Question: which of the 11 crystals that contain phosphorus has a density of 5.36 g/cm³, within 0.09 g/cm³? I calculate the density with r2SCAN in VASP, one candidate at a time.

The mean atomic mass is already known for every candidate:

| candidate | structure | mean atomic mass (u) |
|---|---|---|
| B3As2P | Imm2 | 35.5 |
| In4AsP2N | R3m | 76.3 |
| ZnSnAsP | P-4 | 72.5 |
| InB2SbP2 | P3m1 | 53.4 |
| Mg3Pd3P4 | P-43m | 51.6 |
| CrP | NiAs type | 41.5 |
| Al3Ga2P5 | Cm | 37.5 |
| Zn4PC4N7 | P1 | 27.4 |
| InP2BrO4 | P4/mmm | 40.1 |
| ScNiP | half-Heusler | 44.9 |
| Mg2GeSnP4 | I-4 | 45.5 |

Among crystals that contain phosphorus, a higher mean atomic mass has mostly gone with a higher density in earlier results, so I let the mean atomic mass guide my choice. For InP2BrO4, the first candidate, the density is 5.08 g/cm³. That is below the target. I move to a higher mean atomic mass and take ScNiP (44.9 u), which gives 4.94 g/cm³. The result for ScNiP moved away from the target, against the rule of thumb, so mean atomic mass is not all that counts. I carry on. Since the value is too low, I pick Mg3Pd3P4, whose mean atomic mass is higher at 51.6 u. Result: 4.56 g/cm³. Mg3Pd3P4 does not follow the guide: its result is further off. So mean atomic mass is not the only thing that matters, and I continue. Since the value is too low, I pick ZnSnAsP, whose mean atomic mass is higher at 72.5 u. Result: 5.04 g/cm³. Below target, so I go to In4AsP2N, with a higher mean atomic mass of 76.3 u, and get 5.34 g/cm³. It matches 5.36 g/cm³ within the tolerance, so this is the crystal I wanted.